# Finding the biaxial strain in the (111) plane at which MgO (rock salt) reaches a given minimum direct gap

We want to find the biaxial strain in the (111) plane that brings the minimum direct gap of MgO (rock salt) to 3.670 eV, with a tolerance of 0.050 eV, using PBEsol calculations in VASP 6.6.1. The setting cannot be varied freely here, because results can be obtained at 0, +1.5, +3 and +4.5 % and at no other values.

At 0 %, the starting point, the result is 4.650 eV. The first run sat at the very edge of the available settings, and its value came out too high. That leaves only one direction in which to move, so the next run uses +3 %. The result is 3.987 eV. A straight line through the last two runs reaches the target at about +4.4 %. The nearest available setting is +4.5 %, and it gives 3.673 eV. The result lies within the tolerance, and the search for 3.670 eV is complete after three runs.

For reference, every run from this exercise is collected in the following table in the order it was carried out.

```
strain (%)  minimum direct gap (eV)
0                             4.650
3                             3.987
4.5                           3.673
```